For Zr2HfCN2 (I4mm) we seek the biaxial strain in the (001) plane that brings its density to 8.81 g/cm³, allowing a tolerance of 0.02 g/cm³. The calculations are run with MACE-MPA-0 in MACE 0.3.16. We are restricted to the settings 0, +0.8, +1.6 and +2.4 %, since runs are possible at these and at no others.

At +1.6 % the calculation gives 8.86 g/cm³. Our value is too high at this stage. Since stretching a crystal usually lowers its density, the next setting to try is +2.4 %, and it gives 8.75 g/cm³. The target of 8.81 g/cm³ lies between the results for +1.6 % and +2.4 %, which are neighbouring settings, but neither result is within the tolerance. The closer of the two is +1.6 %, with 8.86 g/cm³. A straight line between the two results reaches the target at about +1.96 %.